The task was to find which of 9 crystals with the bcc structure has a Fermi velocity of 15.141 ×10⁵ m/s, within 0.400 ×10⁵ m/s. The Fermi velocity was calculated for one candidate at a time with AM05 in SIESTA 5.4.2.

Earlier calculations had given the following values of volume per atom for the candidates.

```
candidate  volume per atom (Å³)
Na                       36.675
Ag                       17.012
Li                       20.156
Ti                       16.706
Au                       17.172
Mg                       22.425
Ta                       17.659
In                       26.339
Fe                       10.762
```

Previous results for crystals with the bcc structure had shown that a larger volume per atom was mostly accompanied by a higher Fermi velocity, and the next pick was based on this.

The search started with Ag, which gave 13.903 ×10⁵ m/s. Too low. The next candidate, Li, had a larger volume per atom (20.156 Å³) and gave 8.408 ×10⁵ m/s. With Li, the value moved away from the target even though the volume per atom suggested otherwise. The search continued with this in mind. With the result too low, the search moved to a larger volume per atom: In (26.339 Å³), which gave 15.174 ×10⁵ m/s. This crystal fulfilled the target, 15.141 ×10⁵ m/s, and the search ended after three runs.